### Screening of crystals that contain zirconium for a given minimum direct gap

Which of 12 crystals that contain zirconium has a minimum direct gap of 3.14 eV, within 0.20 eV? Candidates are run in turn with HSE06@PBE in GPAW. The geometries were taken from a previous relaxation with PBEsol. Values of mean atomic mass, available for all candidates, are given in the following table.

| candidate | structure | mean atomic mass (u) |
|---|---|---|
| ZrGeO4 | I-4m2 | 38 |
| BaZr2SnO6 | Amm2 | 53 |
| KZr2AlO6 | P4/mmm | 34 |
| ZrHf3Se8 | I-42m | 105 |
| Rb2Zr2Au2PN3 | Fmm2 | 82 |
| ZrC | P6_3mc | 52 |
| Zr3Ge3N8 | R-3m | 43 |
| ZrSiO4 | I4_1/a | 31 |
| ZrO2 | fluorite | 41 |
| PbZrO3 | I4/mcm | 69 |
| ZrSi2O6 | C222 | 27 |
| CsRbZrI3Br3 | C2 | 103 |

For crystals that contain zirconium, earlier results link a higher mean atomic mass to a mostly smaller minimum direct gap. The next candidate is chosen on that basis.

The search begins with ZrSiO4, for which the result is 6.58 eV. The result is too high. Rb2Zr2Au2PN3, with a higher mean atomic mass (82 u), follows and gives 1.09 eV. Linear estimate from the last two points: mean atomic mass about 63 u. The closest remaining candidate is PbZrO3, at 69 u, which yields 3.30 eV. This is the crystal that was looked for, and the search ends.